For TaNb3As2N2 (Cm), the pressure giving a volume per atom of 13.811 Å³ within 0.010 Å³ is located by calculations with r2SCAN in VASP 6.6.1. Runs can be performed at 0, 1.5, 3 and 4.5 GPa, and at no other setting.

Starting at 0 GPa, the calculation returns 14.078 Å³. It is known that pressure lowers the volume per atom. As the value was too high, the search moved to 3 GPa, and the result was 13.895 Å³.

From a straight line through the two latest runs, the target lies at about 4.4 GPa. The nearest setting available is 4.5 GPa. It gives 13.810 Å³. This lies within the tolerance of the target value, and the search ends here.